Which of these 11 crystals that contain nitrogen has a band gap of 2.9 eV, give or take 0.2 eV? We work through them one by one with r2SCAN runs in Quantum ESPRESSO. Here is the mean atomic mass for every candidate, known before the search:

```
candidate    structure  mean atomic mass (u)
RbWN2F          P4/mmm                 63.26
La2C2BrN4Cl        P-1                 47.32
NbN            WC type                 53.46
YAl4N5            I4/m                 26.69
Ca4HfN4            P-1                 43.87
ZnSiN2          Pna2_1                 30.37
Ta2NbVC2N2        P3m1                 69.72
YSc2N3          P4/mmm                 36.81
LaCBrN2         P2_1/m                 51.77
ScAlN2          P4/nmm                 24.99
WN            wurtzite                 98.92
```

For crystals that contain nitrogen, past results show mean atomic mass and band gap mostly moving in opposite directions: a higher mean atomic mass, a smaller band gap. That steers the search.

First candidate: WN, with a band gap of 0.0 eV.

Too low, so we chose RbWN2F, with a lower mean atomic mass of 63.26 u. It gives 0.0 eV.

That falls short. Trying a lower mean atomic mass with YAl4N5 (26.69 u) gives 3.0 eV.

That matches 2.9 eV within the tolerance, so this is our crystal.